### Matching a required entropy at 298 K within a set of crystals of three elements

The search covers 13 crystals of three elements and stops at one whose entropy at 298 K is 23.3 J/(K·mol of atoms), within 1.0 J/(K·mol of atoms). Calculations use PBEsol in VASP 6.6.1, one candidate per run. The mean atomic mass of each candidate is already known and is listed below.

```
candidate,mean atomic mass (u)
Ta2VB6 (R-3m),53.08
HfInCu2 (Heusler),105.10
Mg8GePb3 (Pm-3m),74.06
Y2HfB6 (R-3m),46.80
MgZnTe2 (P3m1),86.22
SrCa3Se4 (Pm-3m),65.47
InNiSb (half-Heusler),98.42
Al4AsP3 (R3m),34.47
SrCu2Si2 (I4/mmm),54.18
Li4SeS (P4/mmm),23.13
Cd4Se3S (P-4m2),89.83
Y3InAg2 (P-3m1),99.55
KSnAs (P6_3mc),77.58
```

The choice of candidate follows a trend from earlier results for crystals of three elements: where the mean atomic mass is higher, the entropy at 298 K is mostly higher as well.

Calculation of SrCa3Se4 comes first and gives 36.7 J/(K·mol of atoms). To lower the result, the search moves to a lower mean atomic mass, choosing Al4AsP3 (34.47 u). Its result is 22.6 J/(K·mol of atoms). The result is close enough to the target, and the search stops at this crystal.